At which strain along [001] under uniaxial stress does the volume per atom of ZrTi3O8 (C222) hit 12.233 Å³, within 0.008 Å³? We find out by running rigid-ion Morse calculations in LAMMPS. We can run the calculations at -3, -1.5, 0, +1.5 and +3 % and at no other settings.

At +1.5 %, the first result is 12.186 Å³. So far the result is too low. We know that stretching a crystal usually gives it more volume, so that points to +3 % as the next setting. It gives 12.229 Å³. That is inside the tolerance, so the search stops here after two runs.